### A search of crystals of space group P3m1 for a given minimum direct gap

We seek, among 9 crystals of space group P3m1, a crystal whose minimum direct gap is 2.6 eV to within 0.1 eV. Each candidate is calculated in turn using PBEsol in VASP.

Earlier calculations give the following values of volume per atom for the candidates.

```
candidate    volume per atom (Å³)
MgZn2Pb3Te6                 36.23
SrZrCO                      18.60
Sr2SbCl                     38.53
ZrZnN2                      12.10
Ca2Zn2SeS3                  25.35
Si2GeC3                     10.85
Be7HgTe2S6                  17.31
Rb2KNb3O9                   13.21
MgCd2AsP                    20.94
```

In earlier results for crystals of space group P3m1, crystals with a larger volume per atom mostly have a smaller minimum direct gap. This rule, which applies to crystals of space group P3m1, directs the search.

1. Start with SrZrCO. The result is 1.6 eV.
2. The result falls short of the target. We therefore choose Si2GeC3, whose volume per atom is smaller (10.85 Å³), and obtain 3.0 eV.
3. Linear estimate from the last two points: a volume per atom of about 13.06 Å³. The closest remaining candidate is Rb2KNb3O9, at 13.21 Å³, which gives 2.5 eV.

The result meets the target of 2.6 eV, so this is the crystal that was looked for.